Search for the pressure that gives KMnP (P4/nmm) a target volume per atom

At which pressure does the volume per atom of KMnP (P4/nmm) come to 18.15 Å³, within 0.30 Å³? Calculations with PBE, run in VASP, are used to answer this. Only the settings 0, 2, 4 and 8 GPa can be used for runs.

The first run is made at 0 GPa. Result: 25.59 Å³. So far the result is too high. It is known that pressure lowers the volume per atom. The next setting was therefore 2 GPa, which gave 23.06 Å³. A straight line through the last two runs reaches the target at about 5.9 GPa. The nearest available setting, 4 GPa, gives 19.15 Å³. The last change moved toward the target without reaching it. At 8 GPa, further along, 17.49 Å³ is obtained. 4 GPa and 8 GPa are neighbouring settings. The target of 18.15 Å³ lies between their results, but neither is within the tolerance. The closest is 8 GPa, with 17.49 Å³. Linear interpolation between the two results puts the target at about 6.4 GPa.